Here the search runs over crystals, not settings: 12 crystals that contain nitrogen, each calculated in turn with LAK in VASP, until one has a minimum direct gap of 4.12 eV within 0.10 eV. The crystal structures were relaxed beforehand with another method, PBE.

This table lists the known mean atomic mass of each candidate.

| candidate | structure | mean atomic mass (u) |
|---|---|---|
| Y2Sc2GaN5 | R3m | 41 |
| SiGe5N8 | Pm | 36 |
| GaAl3N4 | P3m1 | 26 |
| YGaN2 | I4_1/amd | 47 |
| Sc2Al3InN6 | C2/m | 31 |
| HfSiGe3SnN8 | Pm | 47 |
| Al5As2N3 | I-4m2 | 33 |
| YAl5N6 | R32 | 26 |
| Sc3In2N5 | I4/mmm | 43 |
| GeSnN2 | P2_1/c | 55 |
| YInN2 | I4_1/amd | 58 |
| YIn3N4 | Pm-3m | 61 |

We can use a trend from earlier results: in crystals that contain nitrogen, a higher mean atomic mass usually comes with a smaller minimum direct gap.

1. The calculation for HfSiGe3SnN8, the first candidate, gives 2.27 eV.
2. Too low. We pick a crystal with a lower mean atomic mass, GaAl3N4 (26 u), and get 4.13 eV.

That matches 4.12 eV closely enough, and we have found our crystal.